Which of 13 crystals of three elements has an effective electron mass of 0.434 mₑ, within 0.040 mₑ? The effective electron mass is calculated with LDA in VASP, one candidate at a time. The structures used here come from a prior relaxation with r2SCAN. Known values of the band gap, from previous calculations, for all candidates:

```
candidate  structure  band gap (eV)
YNbO4           C2/m           3.32
KInBr2         P-3m1           2.50
LiBiO3           R-3           1.27
Ga2Ge2O7        C2/c           2.71
ZnCO3           R-3c           3.57
K3SiBr7       P4/mbm           1.73
SiGeO4        P6_3mc           4.30
InAlN2          P3m1           0.35
ScInN2          C2/m           1.35
TiSi3O8         C2/m           1.59
Cd5Te4Se       I-4m2           0.35
BiBrO           Pnma           2.59
B5As2P3          R3m           0.96
```

The choice of the next candidate follows a trend from earlier results for crystals of three elements: where the band gap is larger, the effective electron mass is mostly larger as well.

Run 1: InAlN2, with an effective electron mass of 0.128 mₑ. Since the value is below the target, the search moves to a larger band gap. B5As2P3, at 0.96 eV, yields 0.317 mₑ. Linear estimate from the last two results: a band gap of about 1.34 eV. The closest remaining candidate is ScInN2, at 1.35 eV. Result: 0.443 mₑ. This crystal is the one sought, and the search stops after three runs.